The question here is at which biaxial strain in the (0001) plane the mean nearest-neighbour distance of BN (P6_3/mmc) reaches 1.41 Å, within 0.01 Å. We answer it with rev-vdW-DF2 calculations in VASP 6.6.1. The list of possible settings is short: -2.4, -1.2, 0, +1.2 and +2.4 %. Nothing outside that list can be run.

A first run at 0 % gives 1.45 Å.
The result is too high. It helps to recall that stretching a crystal usually moves its atoms apart. Following that, we try −2.4 %, which gives 1.41 Å.
That is within the tolerance of the target, so the search ends here.